For ZrTiO4 (C2/m) we seek the biaxial strain in the (010) plane that brings its maximum zone-centre phonon frequency without LO shift to 815 cm⁻¹, allowing a tolerance of 2 cm⁻¹. The calculations are run with PBEsol in the unnamed code. We are restricted to the settings -0.75, 0, +0.75 and +1.5 %, since runs are possible at these and at no others.

The first run, at 0 %, gives 839 cm⁻¹. This is too high, and a single run cannot tell us which way to go, so a second run is made at -0.75 %. It gives 854 cm⁻¹. A linear estimate from the last two runs puts the target at roughly +1.20 %. The nearest setting we can use is +1.5 %, and there the result is 814 cm⁻¹. The value is now close enough to 815 cm⁻¹, and no further runs are needed.